# Target mean nearest-neighbour distance for CoSi (P2_13): search over pressure

For CoSi (P2_13), the pressure giving a mean nearest-neighbour distance of 2.293 Å within 0.001 Å is located by calculations with PET-OMAD-S in UPET 0.3.1. Calculations are available only at the following settings: 0, 1.5, 3 and 4.5 GPa.

The search starts at 0 GPa, with a result of 2.297 Å. It is known that pressure usually brings the atoms closer together. As the value was too high, the search moved to 3 GPa, and the result was 2.289 Å.

From a straight line through the two latest runs, the target lies at about 1.5 GPa. The nearest setting available is 1.5 GPa. It gives 2.293 Å. The deviation from the target is within the tolerance. The search therefore ends.

The table below lists all runs described above, in the order in which they were made.

```
pressure (GPa),mean nearest-neighbour distance (Å)
0,2.297
3,2.289
1.5,2.293
```